At which biaxial strain in the (001) plane does the volume per atom of MgZn2 (C2/c) come to 15.92 Å³, within a tolerance of 0.01 Å³? To answer this, a series of WC calculations was run in SIESTA. Calculations are available only at 0, +0.5, +1 and +1.5 %, so the answer can be given only in terms of these settings.

The first run, at 0 %, gives 15.73 Å³.

The present value is too low. Given that stretching a crystal usually gives it more volume, the appropriate step is towards +1 %, and the run at that setting returned 15.92 Å³.

The result is thus within the tolerance, which concludes the search after two runs.